Which of 11 crystals of space group C2/m has a mean nearest-neighbour distance of 2.6009 Å, to within 0.0100 Å? To answer this, the mean nearest-neighbour distance is calculated candidate by candidate with PBE+D3(BJ), using VASP. To guide the search, we use the mean atomic mass, which is known for each candidate and is shown below.

```
candidate	mean atomic mass (u)
HfPt2Te6	148.2
ZrTi2SnS8	46.8
In4Se3S	91.0
Bi4Se5S	126.3
NiPtTe4	127.4
Pt5Se8S2	111.4
AuBiCl4	91.3
HfSn2Se6	98.9
GaCl3	44.0
Mg3Bi2S2Cl8	55.9
MgCdH4O4	20.5
```

The choice of candidate follows a trend seen in earlier results for crystals of space group C2/m: where the mean atomic mass is higher, the mean nearest-neighbour distance is mostly larger as well. For HfSn2Se6, with which the search opens, the result is 2.6993 Å. To bring the value down toward the target, a crystal with a lower mean atomic mass is chosen next: In4Se3S, at 91.0 u, which gives 2.6152 Å. This is too high, so the next candidate should have a lower mean atomic mass. We choose Mg3Bi2S2Cl8, whose mean atomic mass is 55.9 u, and obtain 2.5937 Å. Since the value falls inside the tolerance, the search ends here with this crystal as the one sought.